I looked for the share of Zn replaced by Cd at which MgZn3O4 (Cmc2_1) has a mean nearest-neighbour distance of 1.9826 Å, allowing 0.0050 Å either way, and used r2SCAN in VASP for every run. The available settings are 0, 16.7, 66.7, 83.3 and 100 %. No runs are possible between or beyond these values.

I began with a run at 66.7 % and got 2.0251 Å. The value is too high, and one run alone does not show the direction. A second run at 100 % gave 2.0784 Å. The last two runs put the target at about 40 % on a straight line. At 16.7 %, the nearest available setting, I got 1.9795 Å. Since this lies within the tolerance, no further runs were needed. The search took three runs in total.